## Finding the pressure at which CsSb2Se6 (Fd-3m) reaches a target mean nearest-neighbour distance

The mean nearest-neighbour distance of CsSb2Se6 (Fd-3m) is to be brought to 2.834 Å, within 0.004 Å. The required pressure is found by runs with PBE, done in VASP 6.6.1. No settings other than 0, 1.5, 3 and 4.5 GPa can be used for the runs.

At 4.5 GPa, a first value of 2.747 Å is obtained. 1.5 GPa is chosen next. The reason is that the current value is too low and pressure usually brings the atoms closer together. The run at 1.5 GPa gives 2.798 Å. The last two runs are joined by a straight line. It meets the target at about −0.6 GPa. At 0 GPa, the nearest setting, 2.832 Å is found. With this, the tolerance is met after three runs. No further runs are made.